Task: find the thickness of a film with (001) faces at which NbIrSi (Pnma) has a surface energy of 3.131 J/m², give or take 0.008 J/m². Each run uses PBEsol in VASP. Runs are only possible at 3.6, 7.3, 10.9 and 14.5 Å.

At 7.3 Å, the starting point, the value is 3.061 J/m². The value is below the target. To find out which way to move, we add a run at 3.6 Å. This gives 2.788 J/m². The last step was in the wrong direction. We try 14.5 Å instead, on the other side, which gives 3.147 J/m². Somewhere between 7.3 Å and 14.5 Å the target is reached. The next run, at 10.9 Å, gives 3.127 J/m². The target is met, so the search finishes.